The question is which of 12 crystals that contain gallium reaches a band gap of 0.670 eV, within 0.040 eV. Each candidate is calculated in turn, with WC in Quantum ESPRESSO. The structures used here come from a relaxation with r2SCAN. That step came first. The table gives the known mean atomic mass of each candidate.

<table>
<tr><th>candidate</th><th>structure</th><th>mean atomic mass (u)</th></tr>
<tr><td>Al2GaSb3</td><td>Cc</td><td>81</td></tr>
<tr><td>AlGa4InP6</td><td>P3m1</td><td>51</td></tr>
<tr><td>Ga3SbAsP</td><td>P3m1</td><td>73</td></tr>
<tr><td>GaInS3</td><td>C2/m</td><td>56</td></tr>
<tr><td>GaBSbN</td><td>Pmn2_1</td><td>54</td></tr>
<tr><td>Ga2InAs3</td><td>Imm2</td><td>80</td></tr>
<tr><td>AlGaIn2As4</td><td>R3m</td><td>78</td></tr>
<tr><td>Sc3Al3Ga2As8</td><td>Cmm2</td><td>60</td></tr>
<tr><td>GaAlAs2</td><td>P3m1</td><td>62</td></tr>
<tr><td>GaIn4P5</td><td>I-4</td><td>68</td></tr>
<tr><td>ScGaN2</td><td>Pmmn</td><td>36</td></tr>
<tr><td>ScGa2InN4</td><td>P4mm</td><td>44</td></tr>
</table>

Among crystals that contain gallium, a higher mean atomic mass mostly goes with a smaller band gap, according to earlier results. We use this to choose the next candidate.

The search starts with Sc3Al3Ga2As8. Result: 0.564 eV. The result is too low. Next is a crystal with a lower mean atomic mass: GaInS3, with 56 u. It gives 0.588 eV. A straight line through the last two results puts the target at a mean atomic mass of about 42 u. Of the candidates left, ScGa2InN4 comes nearest with 44 u, and it gives 0.684 eV. This is the crystal we were looking for. No further candidate is needed.